Which of 14 crystals of space group P6_3mc has a band gap of 1.88 eV, within 0.20 eV? To find out, we calculate the band gap for one candidate after another with r2SCAN in Quantum ESPRESSO. The crystal structures used here had been relaxed beforehand with PBE.

Each candidate's mean atomic mass is known in advance, as shown in the following table.

```
candidate  mean atomic mass (u)
MgCd2S3                    57.6
La7Ni3                    114.8
WMo3N4                     66.0
NbSiC2                     36.3
HfSiC2                     57.6
CaHClO                     23.1
Li2SO                      15.5
TaSiC2                     58.3
MgZn2O3                    33.8
ZnS                        48.7
WSiC2                      59.0
KNaAu4                    141.7
H4NF                        6.2
PH4F                        9.0
```

For crystals of space group P6_3mc, earlier results suggest that the mean atomic mass and the band gap mostly move in opposite directions, so those with a higher mean atomic mass tend to have a smaller band gap. This guides the choice.

The search begins with NbSiC2, at 0.00 eV. Below target. The next choice is H4NF, with a lower mean atomic mass of 6.2 u. Its result is 6.53 eV. A linear estimate based on the last two results points to a mean atomic mass of about 27.6 u. Among the candidates still open, CaHClO (23.1 u) is nearest, giving 5.84 eV. That is too high, so a crystal with a higher mean atomic mass is next: MgZn2O3, whose mean atomic mass is 33.8 u. It gives 1.82 eV. This is the crystal we were looking for, so the search ends here, after four runs.